## YInF6 (P4/mmm): finding the biaxial strain in the (110) plane that gives the wanted density

The task is to find the biaxial strain in the (110) plane that brings the density of YInF6 (P4/mmm) to 3.459 g/cm³, within 0.005 g/cm³. Calculations with PBEsol in the unnamed code answer it. We restrict the search to -1.5, -0.75, 0, +0.75 and +1.5 %, since the setup allows runs at these settings only.

We begin with a run at +1.5 %, which gives 3.405 g/cm³.
The last run leaves the value too low. It is known that stretching a crystal usually lowers its density. Accordingly, the next run takes +0.75 %, giving 3.431 g/cm³.
A straight line through the last two runs reaches the target at about −0.06 %. The nearest available setting is 0 %, and it gives 3.457 g/cm³.
The value is close enough to 3.459 g/cm³, so no further runs follow.